## Finding the biaxial strain in the (100) plane at which Zr2TeSe3 (Cm) reaches a given strain normal to the plane

Using VASP and r2SCAN+D3(BJ), we sought the biaxial strain in the (100) plane at which the strain normal to the plane of Zr2TeSe3 (Cm) comes to -0.242 %, with a tolerance of 0.050 %. No setting other than -1, -0.5, +0.5 and +1 % can be run.

A first calculation at -0.5 % yields 0.232 %. With the value too high and given that a crystal that is stretched in a plane usually gets thinner across it, the search continues at +0.5 %: -0.221 %. The target, -0.242 %, is met within tolerance, and the search ends.